## Screening crystals of three elements for a chosen formation energy

Goal: among 11 crystals of three elements, a crystal with a formation energy of −0.5514 eV/atom (within 0.1000 eV/atom). Each candidate was run singly with r2SCAN in VASP 6.6.1.

Values of mean nearest-neighbour distance from earlier calculations, one per candidate:

```
candidate	structure	mean nearest-neighbour distance (Å)
Al3SbAs2	P3m1	2.4918
Mg3As2P4	P-43m	2.5204
Ni3AuSn4	Pmma	2.5845
LiTaO3	P4/mbm	2.0536
AlGa3Au2	Pn-3m	2.6203
LaSnPb2	P4/mmm	3.4599
HfSi2O6	C222	1.6495
RbNbBr3	P6_3/mmc	2.8762
Cd4CF4	I4/mmm	2.2770
CuIrMo2	Pmm2	2.6887
Mg2NF	P-3m1	2.1833
```

Earlier results for crystals of three elements showed that those with a larger mean nearest-neighbour distance mostly had a higher formation energy. This guided the choice of candidates. Started with CuIrMo2, which gave −0.0552 eV/atom. The last result was above the target. Next was Al3SbAs2, chosen for its smaller mean nearest-neighbour distance of 2.4918 Å, and it gave −0.4659 eV/atom. Its result lay within the tolerance, so this was the crystal looked for. The search ended after two runs.